This search looked for a band gap of 2.386 eV, within 0.020 eV, among 10 crystals that contain arsenic. The band gap was computed candidate by candidate with PBE0@PBE in GPAW. Before these calculations, the structures were relaxed with PBEsol. For all candidates, the mean atomic mass was known beforehand:

```
candidate   structure  mean atomic mass (u)
Ca4AsPO          I4mm                    40
Ga4As3P          Amm2                    67
Al2GaAs3         Imm2                    58
Ca4As2O        I4/mmm                    47
Al2InAs2P          Cm                    58
Al2GaAsP2          Cm                    43
GaAlAs2          Ima2                    62
AgAsO2             C2                    54
AlGaAsP    I2_12_12_1                    51
SrMg2As2        P-3m1                    57
```

Earlier data on crystals that contain arsenic linked a higher mean atomic mass with a smaller band gap in most cases. This relation, limited to crystals that contain arsenic, directed the search. The first calculation, for Ca4As2O, returned 2.740 eV. Above target, so the search moved to a higher mean atomic mass: AlGaAsP (51 u) gave 2.511 eV. Linear estimate of the mean atomic mass at the target: about 53 u. Nearest remaining candidate: AgAsO2 (54 u). Result: 4.310 eV. With AgAsO2 the result moved away from the target, contrary to the rule of thumb. More than the mean atomic mass was involved, so the search went on. Since the value exceeded the target, Ga4As3P was chosen for its higher mean atomic mass of 67 u. Its result was 2.278 eV. The result lay below the target. The next candidate, GaAlAs2, had a lower mean atomic mass (62 u) and gave 2.388 eV. It matched 2.386 eV within the tolerance, which identified it as the crystal looked for. The search took five runs.